We want to find, among 13 crystals that contain silver, one whose maximum zone-centre phonon frequency without LO shift is 540.9 cm⁻¹ to within 20.0 cm⁻¹. Each candidate is calculated in turn with MACE-MPA-0 in MACE. From previous calculations we already know the mean nearest-neighbour distance of each candidate. These values are listed here.

| candidate | structure | mean nearest-neighbour distance (Å) |
|---|---|---|
| LiAg | CsCl type | 2.7546 |
| InNi3CuAg | P3m1 | 2.5630 |
| AgPt3 | Cu3Au type | 2.8217 |
| AgPbBO4 | I-4 | 1.6979 |
| ScAgSi | P-62m | 2.6880 |
| TaAlCoAg | F-43m | 2.6892 |
| MgAg6O4 | P6_3mc | 2.1854 |
| Ag2PbO2 | I4_1/amd | 2.1661 |
| Zn2AgAu | Heusler | 2.7533 |
| Ti3Ag | Cu3Au type | 2.8927 |
| Ag6PbO5 | I4mm | 2.2370 |
| GaInAg2O4 | C2/m | 2.0791 |
| Al3Ni2Ag3 | P4mm | 2.6080 |

Among crystals that contain silver, a larger mean nearest-neighbour distance has mostly gone together with a lower maximum zone-centre phonon frequency without LO shift in earlier results. We use this to choose the next candidate.

A first calculation for Ag6PbO5 gives a maximum zone-centre phonon frequency without LO shift of 401.1 cm⁻¹.

Because the result is too low, we choose GaInAg2O4 next, whose mean nearest-neighbour distance of 2.0791 Å is smaller. Its value is 567.7 cm⁻¹.

Fitting a straight line through the two most recent results gives a mean nearest-neighbour distance of about 2.1045 Å, and the nearest remaining candidate, Ag2PbO2 at 2.1661 Å, yields 522.8 cm⁻¹.

Since the result agrees with the target value, 540.9 cm⁻¹, within the tolerance, this is the crystal we wanted.